# Finding the biaxial strain in the (110) plane that gives Cu2ZnSnSe4 (I-4) a wanted volume per atom

Using SG4 in VASP, we look for the biaxial strain in the (110) plane at which the volume per atom of Cu2ZnSnSe4 (I-4) comes to 22.93 Å³, with a tolerance of 0.04 Å³. For this question, the available settings are 0, +0.75, +1.5 and +2.25 %, and we cannot compute any values in between.

At 0 %, our first run yields 22.64 Å³.

So far the result is too low. We know that stretching a crystal usually gives it more volume. This points to +0.75 %, which yields 22.82 Å³.

We fit a straight line to the last two runs and find the target at roughly +1.21 %. Running at +1.5 %, the nearest available setting, gives 23.02 Å³.

Settings +0.75 % and +1.5 % sit next to each other, and their results enclose 22.93 Å³. Neither one is close enough, so the search ends without a match. The nearest result comes from +1.5 % (23.02 Å³). Interpolating linearly between them gives about +1.16 %.

The following table summarises each run of this search in the order it takes place.

| strain (%) | volume per atom (Å³) |
|---|---|
| 0 | 22.64 |
| 0.75 | 22.82 |
| 1.5 | 23.02 |